HfO2 (P4_2/nmc): adjusting biaxial strain in the (100) plane to obtain a required maximum zone-centre phonon frequency without LO shift

For HfO2 (P4_2/nmc), the question is which biaxial strain in the (100) plane yields a maximum zone-centre phonon frequency without LO shift of 715.76 cm⁻¹, within 2.00 cm⁻¹. The answer is sought through PET-MAD-S 1.6 calculations performed with UPET. The admissible settings are limited to -3.6, -2.4, -1.2 and 0 %.

The run at 0 % returns 685.69 cm⁻¹. An extreme setting was used for the first run, and the resulting value fell short of the target. The remaining settings all lie on one side of it. Of these, −2.4 % came next and gave 698.54 cm⁻¹.

The last step went in the right direction but not far enough, so −3.6 % is tried next. It gives 716.69 cm⁻¹. With this result inside the tolerance, the search stops.

The complete record of runs, in the order in which they were made, is as follows.

```
strain (%)  max. phonon at Γ, no LO shift (cm⁻¹)
0                                         685.69
−2.4                                      698.54
−3.6                                      716.69
```